Here the density of In7Cu2Ag2Au (P2) should come out at 9.59 g/cm³, within 0.01 g/cm³. The unknown is the biaxial strain in the (001) plane. We search for it with PBEsol runs in GPAW. Runs are only possible at -3, -2, -1 and 0 %.

A first calculation at 0 % gives 9.35 g/cm³. The current value is too low. It is known that stretching a crystal usually lowers its density. This points towards -1 %, which gives 9.45 g/cm³.

A straight line through the last two runs reaches the target at about -2.4 %. The nearest setting available is -2 %. It gives 9.49 g/cm³. Right direction, too small a step. The next run is at -3 %, further on, and gives 9.59 g/cm³. This meets the target of 9.59 g/cm³. We stop here.